Finding a match in Debye temperature among crystals that contain niobium

I wanted one of 9 crystals that contain niobium with a Debye temperature of 370.1 K, within 20.0 K. The candidates were calculated one by one with PBE in GPAW.

These are the candidates, along with their mean atomic mass, which is already known:

| candidate | mean atomic mass (u) |
|---|---|
| ZrNbC2 (P4/mmm) | 52 |
| TaNbSi2 (P4/mmm) | 83 |
| TiNbC2 (P4/mmm) | 41 |
| TiNbAlC (P-6m2) | 45 |
| TaNbP2 (Pc) | 84 |
| NbW3 (Fm-3m) | 161 |
| NbTlC2 (P6_3mc) | 80 |
| NbZn3 (Cu3Au type) | 72 |
| HfNbC2 (P4/mmm) | 74 |

What helps here is that, in earlier results for crystals that contain niobium, a higher mean atomic mass has mostly come with a lower Debye temperature. So the mean atomic mass can guide which one to check.

TaNbP2 comes first, at 479.8 K.

That's too high, so next is a crystal with a higher mean atomic mass: NbW3, at 161 u. It gives 355.6 K.

This crystal fits 370.1 K, which means the search is over after two runs.